Control of the in-plane stress of ZrBrN (Pmmn) by biaxial strain in the (001) plane

The target is an in-plane stress of -3.11 GPa ± 0.30 GPa for ZrBrN (Pmmn). The required biaxial strain in the (001) plane is found from PBE+D3(BJ) runs in VASP 6.6.1. Calculations are available only at -1.6, -0.8, +0.8 and +1.6 %.

At +0.8 %, the result is 1.50 GPa.

The current value is too high, and more stretching needs more tensile stress. The search therefore moves to -0.8 %, with -1.57 GPa.

Linear estimation puts the target at about -1.60 %. The nearest setting available is -1.6 %, giving -3.20 GPa.

With this result within tolerance, the search for -3.11 GPa ends.